The biaxial strain in the (0001) plane needed for a target in-plane stress in InSe (P6_3/mmc)

For InSe (P6_3/mmc) we search for the biaxial strain in the (0001) plane that gives an in-plane stress of -1.0 GPa within 0.2 GPa. Each run is a SevenNet-l3i5+D3(BJ) calculation in SevenNet. The setup allows runs at -2, -1, +1 and +2 % and at nothing in between.

At -2 % the result is -1.8 GPa. The value so far is too low. Since more stretching needs more tensile stress, the next setting to try is -1 %, which gives -0.9 GPa. This is close enough to the target of -1.0 GPa, and the search stops after two runs. For exactly -1.0 GPa, interpolation between the runs gives about -1.11 %.